# Finding the strain along [11-20] under uniaxial stress that gives WMo3N4 (P-6m2) a chosen maximum zone-centre phonon frequency without LO shift

The maximum zone-centre phonon frequency without LO shift of WMo3N4 (P-6m2) is to be brought to 608.2 cm⁻¹, within 1.0 cm⁻¹, by a suitable choice of strain along [11-20] under uniaxial stress. The calculations use PBEsol in the unnamed plane-wave code. The choice is limited to -1.6, -0.8, 0, +0.8 and +1.6 %, since these are the only settings at which runs can be made.

Starting at 0 %, the calculation gives 596.7 cm⁻¹. The value is too low, but one run alone does not show the direction. A run at +1.6 % follows and gives 587.0 cm⁻¹. The last two results, joined by a straight line, reach the target at about -1.90 %. A run at -1.6 %, the nearest setting, gives 608.5 cm⁻¹. The target, 608.2 cm⁻¹, is reached within the tolerance, so the search ends.